Finding the strain along [001] under uniaxial stress that gives GaInCu2O4 (C2/m) a chosen volume per atom

The target is a volume per atom of 12.39 Å³ for GaInCu2O4 (C2/m), within 0.01 Å³, and the variable to adjust is the strain along [001] under uniaxial stress. Each run was a calculation with r2SCAN in the unnamed code. Because the available runs cover just -2, -1, 0, +1 and +2 %, the question can only be answered to the resolution of these settings.

The first run, at 0 %, gives 12.27 Å³. It is known that stretching a crystal usually gives it more volume. As the result up to this point was too low, this pointed towards +1 %, which gave 12.33 Å³. A linear estimate from the last two runs puts the target at roughly +2.0 %, so the next run was at +2 %, the closest setting available. It gives 12.39 Å³. Since this is within the tolerance, the search stopped at this point, having taken three runs.

The table below lists all of the runs described above, in the order in which they were carried out.

```
strain (%)  volume per atom (Å³)
0                          12.27
1                          12.33
2                          12.39
```